## Setting the biaxial strain in the (001) plane to obtain a given minimum direct gap for VCoSi (half-Heusler)

For VCoSi (half-Heusler), we search for the biaxial strain in the (001) plane that gives a minimum direct gap of 1.70 eV, within 0.02 eV, using HSEsol as implemented in the unnamed code. A relaxation with r2SCAN provides the crystal structures used here. We compute this quantity only at 0, +1, +2 and +3 %.

We start at 0 % and obtain 1.96 eV.

Because the first run sits at an extreme setting and its value exceeds the target, every remaining candidate lies on one side. The next run uses +2 % and yields 1.71 eV.

This run satisfies the tolerance and completes the search.